# Finding a crystal with a wanted minimum direct gap among crystals that contain phosphorus

The question here is which of 9 crystals that contain phosphorus has a minimum direct gap of 1.5 eV, within 0.1 eV. The minimum direct gap is calculated one candidate at a time with PBE in VASP.

Each candidate's mean atomic mass is known in advance and appears in the table below.

| candidate | structure | mean atomic mass (u) |
|---|---|---|
| AlInAsP | Pm | 61.9 |
| AlGa3In4As2P6 | Pm | 64.4 |
| Na2LiInP2 | P-4m2 | 38.3 |
| Ga3In4P7 | R3m | 63.2 |
| In2B2SbAs2P | C2 | 69.2 |
| Al8AsP7 | Cm | 31.7 |
| Al4SbP3 | R3m | 40.3 |
| Al8In2Sb5P5 | Cm | 60.5 |
| LiZnP | half-Heusler | 34.4 |

Earlier results for crystals that contain phosphorus show that those with a higher mean atomic mass mostly have a lower value of the minimum direct gap. This was used to guide the choice of candidates.

1. The first calculation is for Al4SbP3 and gives 0.6 eV.
2. The result lies below the target, so Al8AsP7 is tried next, as its mean atomic mass is lower (31.7 u). It gives 1.6 eV.

This result is close enough to the target of 1.5 eV, so the search ends with this crystal after two runs.